The question here is at which pressure the density of WSiGe (I4mm) reaches 11.336 g/cm³, to within 0.030 g/cm³. We answer it with r2SCAN calculations in GPAW. Only the settings 0, 3, 6 and 12 GPa are available for runs.

The first run, at 0 GPa, gives 11.039 g/cm³. The value so far is too low. Since pressure raises the density, the next run moves to 6 GPa, which gives 11.341 g/cm³. This meets the target of 11.336 g/cm³ within the tolerance, so no further runs are needed.